**Selecting from crystals that contain vanadium by mean nearest-neighbour distance**

The aim is to find which of 13 crystals that contain vanadium has a mean nearest-neighbour distance of 2.169 Å, within 0.020 Å. The mean nearest-neighbour distance is calculated for one candidate at a time with vdW-DF-cx in SIESTA 5.4.2. The mean atomic mass is already known for every candidate and is listed below.

```
candidate,mean atomic mass (u)
V3Ag2TeS6 (P-62m),57.4
HfV2CN2 (P3m1),53.4
TiVSi2 (Cmmm),38.7
VCrTe4 (P2/m),102.2
VPtSe4 (P2/m),93.7
NbVW2S8 (Pmm2),64.0
VAlBi (P3_112),95.6
TaVO5 (P2_1/m),44.6
Zr2HfV2N5 (R-3m),53.3
ScVBr6 (P-31m),71.9
NbVC (P3m1),52.0
VWMoS6 (Cm),58.1
RbVCuN2 (P-4m2),45.6
```

For crystals that contain vanadium, earlier results link a higher mean atomic mass with a larger mean nearest-neighbour distance in most cases. Candidates are picked on that basis. The first calculation, for VWMoS6, yields a mean nearest-neighbour distance of 2.381 Å. Since the value is above the target, a crystal with a lower mean atomic mass is chosen next. This is TaVO5 (44.6 u), which gives 1.799 Å. On a linear estimate, the target corresponds to a mean atomic mass of about 53.2 u. Among the candidates not yet tried, Zr2HfV2N5 is closest with 53.3 u. Its result is 2.167 Å. This crystal is the one that was looked for, and the search ends here.